**A target elastic constant C33 among crystals that contain cadmium**

Which of 10 crystals that contain cadmium has an elastic constant C33 of 108.3 GPa, within 3.0 GPa? To find out, we calculate the elastic constant C33 with MACE-MPA-0 in MACE for one candidate after another. We already have the mean nearest-neighbour distance of every candidate from earlier calculations. These values are:

| candidate | structure | mean nearest-neighbour distance (Å) |
|---|---|---|
| Cd5CuO6 | P31m | 2.114 |
| BaAlCdSi2 | P3m1 | 2.749 |
| CdHgSeS | P3m1 | 2.616 |
| MgCdS2 | I-42d | 2.493 |
| MnCdSe2 | R-3m | 2.779 |
| HfTiCd2O6 | R3 | 2.043 |
| Mn3CdTe4 | P-3m1 | 2.918 |
| Cd8TeSe3S4 | P3m1 | 2.628 |
| CdSnO3 | R3c | 2.106 |
| Li2Ta2CdO7 | I4/mmm | 2.048 |

We rely on a trend seen in earlier results for crystals that contain cadmium. Those with a larger mean nearest-neighbour distance mostly have a lower elastic constant C33. The first candidate is CdSnO3, whose elastic constant C33 comes out at 176.0 GPa. The value is too high, which points to a larger mean nearest-neighbour distance. The next choice, BaAlCdSi2 at 2.749 Å, yields 78.9 GPa. A linear estimate from the last two results points to a mean nearest-neighbour distance of about 2.554 Å. The closest candidate left is MgCdS2, at 2.493 Å. It gives 64.2 GPa. MgCdS2 moves the result away from the target, against what its mean nearest-neighbour distance would suggest. The search continues with this in mind. Since the value falls short of the target, Cd5CuO6 was taken next because of its smaller mean nearest-neighbour distance of 2.114 Å. The result is 109.7 GPa. The search therefore ends with this crystal.